Finding a target band gap among crystals of space group Pmn2_1 that contain oxygen

Which of 10 crystals of space group Pmn2_1 that contain oxygen has a band gap of 1.921 eV, within 0.200 eV? We calculate the band gap for one candidate at a time, with HSEsol in VASP. The atomic positions and cells had been relaxed with PBE before these runs. Each candidate's mean atomic mass is known in advance. It is listed below.

| candidate | mean atomic mass (u) |
|---|---|
| Li3PO4 | 14.47 |
| GeSnO4 | 42.56 |
| Li3TaO4 | 33.22 |
| Li3BiO4 | 36.72 |
| TiSiO4 | 23.32 |
| Li3VO4 | 16.97 |
| HfTiO4 | 48.39 |
| TiVO4 | 27.13 |
| MgZn3O4 | 35.56 |
| WSnO5 | 54.65 |

We choose the next candidate with a rule from earlier results. For crystals of space group Pmn2_1 that contain oxygen, the band gap is mostly smaller when the mean atomic mass is higher.

Our first choice is Li3VO4. The calculated band gap is 5.558 eV. The value is above the target. Next comes Li3BiO4, whose mean atomic mass is higher at 36.72 u. The result is 2.762 eV. Linear estimate puts the mean atomic mass at about 42.66 u, so GeSnO4 (42.56 u) is next. It gives 2.398 eV. The straight line through the last two results reaches the target at a mean atomic mass of about 50.21 u, and HfTiO4 (48.39 u) is closest among those left. It gives 4.916 eV. This goes against our guide. The result for HfTiO4 is further from the target. Clearly the mean atomic mass does not decide everything. The search goes on. Since the result is too high, we move to WSnO5, whose mean atomic mass of 54.65 u is higher. Its result is 1.996 eV. The result for WSnO5, 1.996 eV, lies within the tolerance. We stop after five runs.